# Looking through sheets that contain tellurium for a given band gap

Among 10 sheets that contain tellurium, which one reaches a band gap of 1.266 eV within 0.030 eV? The band gap is calculated for a single candidate at a time, using PBEsol+D3(BJ) in GPAW 26.7.0. From earlier calculations, the mean nearest-neighbour distance of each candidate is already known, and the table below lists these values.

| candidate | form | mean nearest-neighbour distance (Å) |
|---|---|---|
| Sn3TeSeS4 | single layer | 2.6037 |
| Al4Ga2Te3Se3 | single layer | 2.5100 |
| AlGaTeSe | single layer | 2.5033 |
| AlGa5Te3Se3 | single layer | 2.4955 |
| SbAsTe2Se | single layer | 2.8110 |
| BiSbTe2Se | single layer | 2.9356 |
| Sn3Te2S4 | single layer | 2.6236 |
| In2TeSe | single layer | 2.7087 |
| BiSbTeSe2 | parallel, Se over Se | 2.8624 |
| Al2TeSe | single layer | 2.5353 |

Within sheets that contain tellurium, earlier results show the mean nearest-neighbour distances and band gaps mostly moving in opposite directions, with a larger mean nearest-neighbour distance usually meaning a smaller band gap. This is what guides our choice. AlGaTeSe goes first, with a band gap of 1.558 eV. The value is too high. Sn3Te2S4 has a larger mean nearest-neighbour distance, namely 2.6236 Å, so it comes next, giving 0.731 eV. Drawing a straight line through the last two points, we expect the target at a mean nearest-neighbour distance of roughly 2.5458 Å. Al2TeSe, with 2.5353 Å, is nearest among those left. Its result is 1.375 eV. Too high, so we move to a larger mean nearest-neighbour distance and try Sn3TeSeS4 (2.6037 Å). Its result is 0.927 eV. No untried candidate has a mean nearest-neighbour distance between 2.5353 Å and 2.6037 Å, which is where the results so far and the search rule place the wanted crystal. The search therefore closes here, after four runs, with Al2TeSe's 1.375 eV as the closest result.